Finding the strain along [010] under uniaxial stress that gives PdPt3Si4 (Amm2) a chosen volume per atom

This section searches for the strain along [010] under uniaxial stress that gives PdPt3Si4 (Amm2) a volume per atom of 14.32 Å³, within 0.01 Å³, using PBEsol in VASP. The available settings are -1, 0, +1 and +2 %. Calculations at any other setting cannot be requested.

The first run, at 0 %, gives 14.25 Å³.

The current value is too low. Since stretching a crystal usually gives it more volume, the next setting has to lie on the side that corrects this, which is +2 %. It gives 14.32 Å³.

This meets the target within the tolerance, and the search is complete after two runs.